The strain normal to the plane of Zr2CN (R-3m) is to be brought to -0.473 %, within 0.100 %, by a suitable choice of biaxial strain in the (0001) plane. The calculations use PBEsol in Quantum ESPRESSO. Runs are possible at -1.5, -0.75, +0.75 and +1.5 %, and not at any setting in between.

Starting at -0.75 %, the calculation gives 0.476 %. Here the value is too high, and a crystal that is stretched in a plane usually gets thinner across it. This points to +1.5 % as the next setting, which yields -0.961 %. Drawing a straight line through the two latest points puts the target at roughly +0.74 %. At +0.75 %, the nearest available setting, the result is -0.479 %. Since this falls within the tolerance, the search is complete after three runs.

The runs described so far are gathered below, listed in the order in which they were performed.

| strain (%) | normal strain (%) |
|---|---|
| -0.75 | 0.476 |
| 1.5 | -0.961 |
| 0.75 | -0.479 |